To find the biaxial strain in the (110) plane at which BaSnO3 (cubic perovskite) has a density of 7.18 g/cm³ (within 0.02 g/cm³), I ran a series of PBEsol calculations in VASP 6.6.1. Calculations can only be run at the following settings: -2.4, -1.2, 0, +1.2 and +2.4 %.

At 0 %, the calculation gives 7.14 g/cm³. Because stretching a crystal usually lowers its density, and the current value is too low, the appropriate next step is -2.4 %. The run there gives 7.38 g/cm³. The results at -2.4 % and 0 % are on either side of the target. A run at -1.2 %, in between, gave 7.26 g/cm³. The search ends without a suitable setting. The target of 7.18 g/cm³ lies between the results for -1.2 % and 0 %, which are neighbouring settings, but neither result falls within the tolerance. The closer of the two is 0 %, with 7.14 g/cm³. A linear interpolation between the two results reaches the target at roughly -0.4 %.